The task: among 9 crystals of space group R3m, find one with a longitudinal speed of sound of 5.399 km/s, give or take 0.090 km/s. Each candidate is calculated separately with PET-OMat-S, using UPET. We already know the mean atomic mass of every candidate, as listed below.

\begin{tabular}{lr}
\hline
candidate & mean atomic mass (u) \\
\hline
Ga3B2P5 & 38.57 \\
Al2In3Sb2As3 & 86.67 \\
NbSi4C5 & 26.53 \\
Al7As5P2 & 44.67 \\
CoNi2Pt2 & 113.30 \\
SrTiNi2P2 & 52.47 \\
HfTaNb2C4 & 74.16 \\
Al5Sb2As2P & 55.92 \\
AlB3As2P2 & 33.90 \\
\hline
\end{tabular}

For crystals of space group R3m, earlier results show the mean atomic mass and the longitudinal speed of sound mostly moving in opposite directions, so a higher mean atomic mass suggests a lower longitudinal speed of sound. That guides our choice.

The first candidate is Al7As5P2. Its longitudinal speed of sound comes out as 6.224 km/s.

Since the result exceeds the target, the next candidate has a higher mean atomic mass. This is Al5Sb2As2P (55.92 u), which gives 5.371 km/s.

So this crystal is the one we were looking for.